Finding the strain along [100] under uniaxial stress that gives AlClO (Pmmn) the wanted transverse strain

I want to find the strain along [100] under uniaxial stress at which AlClO (Pmmn) has a transverse strain of 0.22 %, to within 0.05 %. The runs use PBE+D3(BJ) in VASP. The setup allows runs at -2, -1, +1 and +2 %, with no settings in between or beyond these.

The run at +1 % comes out at -0.24 %. The value so far is too low. Since a crystal that is stretched in one direction usually shrinks across it, the next run moves to -1 %, which gives 0.24 %. The target of 0.22 % is now met within the tolerance, so the search ends after two runs.